Among 13 crystals with the zinc-blende structure, we look for a volume per atom of 30.9 Å³. A deviation of up to 0.7 Å³ is accepted. Candidates are calculated one by one with PBE, using VASP 6.6.1. Each candidate has a known mean atomic mass, as follows:

```
candidate  mean atomic mass (u)
TaSn                        150
MnO                          35
MnSi                         42
AlC                          19
TiGe                         60
BBi                         110
CuP                          47
NaF                          21
TiSi                         38
AgSb                        115
TiC                          30
KBr                          60
CdP                          72
```

Among crystals with the zinc-blende structure, earlier results link mean atomic mass and volume per atom: those with a higher mean atomic mass mostly have a larger volume per atom. This helps us pick.

The search begins with BBi, which gives 21.0 Å³. Below the target. Next candidate: TaSn, with a higher mean atomic mass of 150 u. Result: 31.4 Å³. So the search ends with this crystal, close enough to 30.9 Å³.